The question is which of 13 crystals that contain tellurium has an effective electron mass of 0.90 mₑ, within 0.03 mₑ. The effective electron mass is calculated with PBEsol in Quantum ESPRESSO 7.5, for one candidate at a time.

The following table collects known values. It lists the minimum direct gap of each candidate, as found in earlier calculations.

```
candidate,structure,minimum direct gap (eV)
Zn3Te2Se,Imm2,1.04
Ta2Te2O9,Fdd2,3.06
Na2SnTeO6,R-3,1.22
Mg3Te2S,P-3m1,1.15
ZnTe,zinc blende,1.27
Mg3TeSeS,P3m1,1.35
Na3CaYTe4,P-43m,2.42
Zn6Te5Se,C2,1.14
MgCd4Te5,I-4m2,0.92
CdPbTe2,P3m1,1.28
Mg4Te2SeS,Pm,1.55
CdPbTe2,R3m,1.31
KScTe2,R-3m,1.23
```

Among crystals that contain tellurium, the minimum direct gap and the effective electron mass mostly rise together. So a larger minimum direct gap points to a larger effective electron mass. This guides the next choice.

The first calculation is for Na2SnTeO6. Its effective electron mass is 0.53 mₑ.

Since this is too low, Na3CaYTe4 is chosen next. Its minimum direct gap, 2.42 eV, is larger. It gives 0.84 mₑ.

This lies below the target. A crystal with a larger minimum direct gap is tried next: Ta2Te2O9, at 3.06 eV. The result is 0.91 mₑ.

The value is close enough to 0.90 mₑ. This crystal is therefore the answer.